## Searching among crystals that contain oxygen for a chosen volume per atom

This study searches among 13 crystals that contain oxygen for one with a volume per atom of 19.4 Å³, to within 0.3 Å³, calculating candidates one by one with PET-MAD-S 1.6 in UPET. The table below gives the known mean atomic mass of every candidate.

\begin{tabular}{lrr}
\hline
candidate & structure & mean atomic mass (u) \\
\hline
KBrO3 & P2\_1/m & 33.4 \\
KTlO2 & R-3m & 68.9 \\
Mg4As2O9 & P-3c1 & 26.1 \\
ScAlSb2O6 & R3m & 41.1 \\
W2TeO9 & Cmmm & 53.3 \\
Cd3Se3O10 & P2\_1 & 45.9 \\
Ba2Zn3As2O2 & I4/mmm & 72.5 \\
ZrTi3O8 & Amm2 & 30.2 \\
Sb2O5 & P2\_1/c & 46.2 \\
La2TaAlO7 & Cmmm & 54.3 \\
KRhO2 & R-3m & 43.5 \\
K3W4O12 & Im-3m & 55.0 \\
AlWO4 & C2/m & 45.8 \\
\hline
\end{tabular}

Earlier results for crystals that contain oxygen show that those with a higher mean atomic mass mostly have a larger volume per atom. This trend guides the choice of the next candidate.

1. Starting with Mg4As2O9, we obtain 9.8 Å³.
2. To raise the value toward the target, we move to a higher mean atomic mass with Ba2Zn3As2O2, whose mean atomic mass is 72.5 u. Its result is 19.2 Å³.

This is the crystal the search was looking for, so no further candidates need to be checked.